## Choosing biaxial strain in the (001) plane to set the volume per atom of NbRu6Mo (P4/mmm)

At which biaxial strain in the (001) plane does the volume per atom of NbRu6Mo (P4/mmm) reach 14.592 Å³, within 0.020 Å³? I answer this with PBE calculations in GPAW. I can run calculations only at the following settings: 0, +1, +2 and +3 %.

Starting at 0 %, I get 14.468 Å³. Result so far: too low. It is known that stretching a crystal usually gives it more volume, which points to +2 %. That run gives 14.732 Å³.

Drawing a straight line through the last two results puts the target near +0.9 %. At +1 %, the nearest setting, I obtain 14.606 Å³. That is within the tolerance, so the search ends here.